The mean nearest-neighbour distance of crystals of four elements: selection of a crystal with the wanted value

The search covers 12 crystals of four elements, with a target mean nearest-neighbour distance of 1.9870 Å and a tolerance of 0.0200 Å. Calculations are made with r2SCAN in the unnamed code, one candidate at a time.

Each candidate is listed below together with its known mean atomic mass.

| candidate | mean atomic mass (u) |
|---|---|
| Co3NiCu8Ag4 (P3m1) | 73.46 |
| ScInTeS2 (Imm2) | 70.30 |
| AlGaSbP (Pm) | 62.36 |
| Mg2CdWSe6 (Imm2) | 81.87 |
| BaTiSO2 (P4/mmm) | 49.85 |
| Zn4SiSnO8 (F-43m) | 38.31 |
| Si3Ge3Sn2C2 (R3m) | 56.36 |
| YSc4BN6 (P3m1) | 30.30 |
| Si4Ge5Sn2C (P3m1) | 60.41 |
| SrLaPd4Ge4 (P4/mmm) | 94.27 |
| Ti2W2SiGe (P4mm) | 94.02 |
| ZnHgSeS (P3m1) | 94.25 |

For crystals of four elements, earlier calculations indicate that the mean nearest-neighbour distance is mostly larger where the mean atomic mass is higher. Candidates are selected with this in mind.

First, ScInTeS2 is calculated. Its mean nearest-neighbour distance is 2.5265 Å.

Too high. A lower mean atomic mass is chosen next, that of YSc4BN6 (30.30 u), which yields 1.9830 Å.

This crystal is therefore the one that was sought, and the search ends.